This search asks at which pressure the minimum optical phonon frequency of ReO3 (ReO3 type) reaches 85 cm⁻¹, within 2 cm⁻¹. SevenNet-0 calculations in SevenNet answer it. For this question, the data set offers runs at 0, 5, 10, 15 and 20 GPa and nowhere else.

Starting at 5 GPa, the calculation gives 115 cm⁻¹. The value lies above the target. A single run cannot tell the direction, so we try 10 GPa next and obtain 107 cm⁻¹. The last two runs, joined by a straight line, point to about 23.8 GPa. The closest available setting, 20 GPa, gives 86 cm⁻¹. The target, 85 cm⁻¹, is reached within the tolerance, and the search stops.